### Finding the pressure that gives KFe2S6 (Fd-3m) a chosen lattice parameter a

Calculations with MACE-MPA-0, run in MACE, can tell us at which pressure the lattice parameter a of KFe2S6 (Fd-3m) comes to 11.13 Å, within a tolerance of 0.02 Å. Only the following settings can be computed: 0, 2, 4 and 8 GPa.

The search opens at 0 GPa, with a result of 11.32 Å.

With the current result too high, physics offers a clear hint: pressure usually shortens the lattice parameters. Following that hint, the search moves to 2 GPa, which gives 11.18 Å.

The last step went the right way but not far enough, so the next run is at 4 GPa, further on. It gives 11.07 Å.

Here the search comes up empty. The results for 2 GPa and 4 GPa lie on either side of 11.13 Å, and there is no setting between them to try. Neither is within the tolerance, though 2 GPa is the closer one, with 11.18 Å. Joining the two results with a straight line gives an estimate of about 2.9 GPa.